# Searching crystals of the CdI2 type for a given Fermi velocity

Here we have 11 crystals of the CdI2 type, and we want the one whose Fermi velocity is 2.0 ×10⁵ m/s, within 0.1 ×10⁵ m/s. We'll compute Fermi velocity candidate by candidate with PBE+D3(BJ) in the unnamed code. The table below collects the mean nearest-neighbour distance of the candidates, as found in earlier calculations.

| candidate | mean nearest-neighbour distance (Å) |
|---|---|
| TiCl2 | 2.4614 |
| TiS2 | 2.4089 |
| RuSe2 | 2.4818 |
| FeSe2 | 2.3874 |
| NbO2 | 2.0734 |
| NbSe2 | 2.5971 |
| HfTe2 | 2.8723 |
| NbS2 | 2.4694 |
| SiTe2 | 2.7112 |
| TiSe2 | 2.5404 |
| MoS2 | 2.4155 |

Earlier results for crystals of the CdI2 type show that those with a larger mean nearest-neighbour distance mostly have a higher Fermi velocity. We can use that to guide the choice.

1. Starting with RuSe2, the result is 2.9 ×10⁵ m/s.
2. Too high. Next is FeSe2, whose mean nearest-neighbour distance is smaller at 2.3874 Å, and it gives 2.0 ×10⁵ m/s.

So this is the crystal we were looking for.